Here are 10 crystals that contain niobium. We want one whose formation energy comes to -2.2644 eV/atom, within 0.1000 eV/atom. Candidates are calculated one after another with PBE in Quantum ESPRESSO 7.5.

For every candidate, the mean atomic mass is already known:

| candidate | mean atomic mass (u) |
|---|---|
| NbAlO4 (I4_1/a) | 30.6 |
| Nb4CN2 (I4/mmm) | 58.8 |
| Nb5VN6 (P-6m2) | 50.0 |
| TaNbV2O8 (C2/m) | 42.0 |
| Nb4CN3 (Pm) | 53.2 |
| LiNbGeO5 (Pnma) | 31.6 |
| LaNbO4 (P-4m2) | 49.3 |
| ZrNb2Ru2N5 (Imm2) | 54.9 |
| YHfNbAl (Pmm2) | 96.8 |
| Nb2Co3Mo3 (Amm2) | 81.3 |

In earlier results for crystals that contain niobium, those with a higher mean atomic mass mostly had a higher formation energy. This rule shapes which candidate comes next.

First up is Nb4CN2, with a result of -0.8876 eV/atom. The result is too high. The next pick is LiNbGeO5, with a lower mean atomic mass of 31.6 u. It returns -2.2244 eV/atom. It lies within the tolerance, so this is the crystal that was sought. The search took two runs.